MgSnO2 (P4mm): the pressure that gives a lattice parameter c of 12.1951 Å within 0.0500 Å is sought. Each run uses MACE-MPA-0+D3(BJ) in MACE 0.3.16. We can compute at 0, 2, 4 and 6 GPa, and at no setting in between.

Starting at 0 GPa: 13.1337 Å.

As pressure usually shortens the lattice parameters, a value that is too high calls for a step toward 2 GPa. That run gives 12.7980 Å.

Drawing a line through the last two results gives about 5.6 GPa. At 6 GPa the result is 12.1845 Å.

That meets the target of 12.1951 Å within tolerance. Search closed after three runs.